This section traces a search for the strain along [111] under uniaxial stress at which the density of ZnTe (zinc blende) equals 5.55 g/cm³, within 0.01 g/cm³, based on PET-MAD-S 1.6 calculations performed in UPET. Calculations are available only at the following settings: 0, +1, +2 and +3 %.

At 0 %, the initial run returns 5.62 g/cm³.

The current value is too high, and the physics offers a clear guide here: stretching a crystal usually lowers its density. Following this, the search turns to +1 %, where the value is 5.59 g/cm³.

From a linear estimate based on the last two runs, the target should lie near +2.3 %. A run at the nearest available setting, +2 %, gives 5.55 g/cm³.

This meets the target of 5.55 g/cm³ within the tolerance, which concludes the search after three runs.